The aim here is to find the biaxial strain in the (001) plane at which HfTi2N3 (C2/m) has an in-plane stress of -6.971 GPa, to within 1.000 GPa, using PET-OMat-S in UPET. Runs can be carried out at -3, -1.5, +1.5 and +3 % but not in between or beyond these settings.

At -3 %, the starting point, the result is -15.824 GPa. So far the value is too low. Since more stretching needs more tensile stress, the next run moves to the side that this points to, with +1.5 %, and gives 6.791 GPa. A straight line through the last two runs reaches the target at about -1.2 %. The nearest available setting is -1.5 %, which gives -7.434 GPa. This is close enough to the target of -6.971 GPa, within the tolerance, and the search ends after three runs.